So for Rh (Pm-3m), we're looking for the volume per atom where the pressure comes out at -0.6 GPa, within 4.0 GPa. The runs are LDA, done in the unnamed plane-wave code. We can't pick any setting we like. We can run at 14.05, 14.661, 15.882, 16.333, 16.493 and 17.104 Å³, and only there.

At 17.104 Å³, the result is -19.6 GPa. That's our starting point. Right now we are too low. Here is the physics: a smaller volume means a higher pressure. That points to 16.333 Å³. The result is -13.1 GPa.

A linear estimate from the last two runs says about 14.85 Å³. Closest available is 14.661 Å³. It gives 10.1 GPa. The straight line through the last two results reaches the target near 15.43 Å³. So next is 15.882 Å³, the closest we have. That gives -8.3 GPa. We cannot meet the target of -0.6 GPa with any setting. The two neighbours 14.661 Å³ and 15.882 Å³ bracket it. Each one misses. The closer one is 15.882 Å³, at -8.3 GPa. Straight-line interpolation gives about 15.37 Å³.